At which biaxial strain in the (001) plane does the minimum direct gap of LiGa2AgS4 (I-42m) reach 1.38 eV, within 0.01 eV? We answer this with a series of PBE calculations in GPAW 26.7.0. The calculations start from structures that had already been relaxed with PBEsol. Runs were possible at -1.2, 0, +1.2 and +2.4 % and at no other settings, which limits the question to these points.

We begin at −1.2 %, which yields 1.65 eV. With the first run at a limit of the range and its value too high, the search could move in one direction only. It turned next to 0 %, and the result was 1.56 eV.

A linear estimate from the last two runs points to about +2.4 %, so we run at +2.4 %, the closest available setting, and obtain 1.37 eV. This meets the target of 1.38 eV within the tolerance, and the search stops.